Searching among crystals of space group Pnma that contain rhodium for a target volume per atom

We search 11 crystals of space group Pnma that contain rhodium for one with a volume per atom of 21.23 Å³ to within 0.50 Å³. Candidates are calculated one after another using PBE+U in VASP 6.6.1. The mean atomic mass of each candidate is already known and is listed below.

\begin{tabular}{lr}
\hline
candidate & mean atomic mass (u) \\
\hline
Gd3RhSiGe & 113 \\
Gd2RhAs3 & 107 \\
EuGaRh & 108 \\
EuTlRh & 153 \\
CoRhBO4 & 34 \\
GdAlRh & 96 \\
NaVRhO4 & 34 \\
EuInRh & 123 \\
Gd2Zn2CuRh & 102 \\
GdAgRh & 123 \\
CdCoRhO4 & 48 \\
\hline
\end{tabular}

Earlier results for crystals of space group Pnma that contain rhodium show a tendency for the volume per atom to be larger when the mean atomic mass is higher. This is used to guide the selection.

Starting with GdAlRh, we obtain a volume per atom of 19.73 Å³.

Because this is too low, the search moves to EuGaRh, a crystal with a higher mean atomic mass of 108 u. Its result is 21.14 Å³.

No further crystals need to be examined, since this one meets the target within the tolerance.